Calculations with PBE, run in VASP 6.6.1, are used here to find which of 15 films with (010) faces has a band gap of 1.763 eV, within a tolerance of 0.100 eV, testing one candidate at a time.

Earlier calculations already provide the mean nearest-neighbour distance of each candidate, as listed below.

<table>
<tr><th>candidate</th><th>crystal structure</th><th>film</th><th>mean nearest-neighbour distance (Å)</th></tr>
<tr><td>Al3Ni(010)</td><td>Pnma</td><td>11.1 Å</td><td>2.42</td></tr>
<tr><td>BiSb(010)</td><td>P2_1/m</td><td>6.7 Å</td><td>2.88</td></tr>
<tr><td>CoCuAg(010)</td><td>P2_1/m</td><td>4.0 Å</td><td>2.46</td></tr>
<tr><td>MgZn2O3(010)</td><td>Imm2</td><td>19.6 Å</td><td>1.97</td></tr>
<tr><td>AlIn2Cu3O6(010)</td><td>C2/m</td><td>14.4 Å</td><td>1.91</td></tr>
<tr><td>Hf5NbC6(010)</td><td>C2/m</td><td>14.7 Å</td><td>2.24</td></tr>
<tr><td>ZrSi(010)</td><td>Pnma</td><td>9.5 Å</td><td>2.57</td></tr>
<tr><td>ZrSiN2O(010)</td><td>Cc</td><td>5.7 Å</td><td>1.71</td></tr>
<tr><td>Ta2VCN2(010)</td><td>Amm2</td><td>4.5 Å</td><td>1.93</td></tr>
<tr><td>CuSbS2(010)</td><td>Pnma</td><td>9.6 Å</td><td>2.31</td></tr>
<tr><td>In3AsP2(010)</td><td>Imm2</td><td>6.4 Å</td><td>2.58</td></tr>
<tr><td>GaAl3N4(010)</td><td>Cm</td><td>6.3 Å</td><td>1.84</td></tr>
<tr><td>Nb2WMo2(010)</td><td>Fmm2</td><td>4.6 Å</td><td>2.61</td></tr>
<tr><td>HfGeN2O(010)</td><td>Cc</td><td>12.5 Å</td><td>1.83</td></tr>
<tr><td>ZrSn2(010)</td><td>Fddd</td><td>12.1 Å</td><td>2.98</td></tr>
</table>

Previous results for films with (010) faces point to a pattern. Those with a larger mean nearest-neighbour distance tend to have a smaller band gap, and this pattern steers the search. We start with ZrSiN2O(010). Its band gap is 2.425 eV. To bring the value down toward the target, we take Ta2VCN2(010), with a larger mean nearest-neighbour distance of 1.93 Å. Its result is 0.000 eV. Joining the last two results with a straight line points to a mean nearest-neighbour distance near 1.77 Å. The closest remaining candidate is HfGeN2O(010), at 1.83 Å, which yields 1.733 eV. This result is within the tolerance, and so this crystal is the answer to the search.